This workflow looks for the strain along [100] under uniaxial stress that brings the volume per atom of Zn2SeS (Cm) to 21.968 Å³, with a tolerance of 0.009 Å³. The calculations use MACE-MPA-0 in MACE 0.3.16. Calculations are possible at -1, -0.5, 0, +0.5 and +1 %. Settings in between these values are not covered.

Starting at 0 %, the calculation returns 22.011 Å³. Because stretching a crystal usually gives it more volume, and the value so far is too high, the workflow moves to -0.5 %. This run gives 21.965 Å³. The search is complete after two runs, because this value is within the tolerance.